Target: a minimum direct gap of 2.323 eV for Si3Ge2SnN8 (Pm), within 0.020 eV. To get there, the biaxial strain in the (001) plane is changed and each run is calculated in SIESTA with PBE. Geometries come from an earlier relaxation with PBEsol. Runs can be done only at 0, +1.2, +2.4 and +3.6 %.

At 0 % the result is 2.775 eV. With the first run at the end of the range and the result too high, the search can only go one way. +1.2 % comes next and gives 2.659 eV.

Drawing a straight line through the two latest results points to roughly +4.7 %. At +3.6 %, the nearest setting, the value is 2.333 eV. Target reached, and the search ends after three runs.